Controlling the band gap of TiO2 (C2/m) with the biaxial strain in the (001) plane

To find the biaxial strain in the (001) plane at which TiO2 (C2/m) has a band gap of 2.740 eV (within 0.004 eV), I ran PBEsol calculations in Quantum ESPRESSO 7.5. Calculations can only be done at 0, +0.8, +1.6 and +2.4 %.

At 0 %, the first calculation gives 2.802 eV. The first result, taken at the outermost setting, exceeded the target. The search can only move one way from there, so +1.6 % followed, giving 2.742 eV. That meets the target within the tolerance, and the search ends there.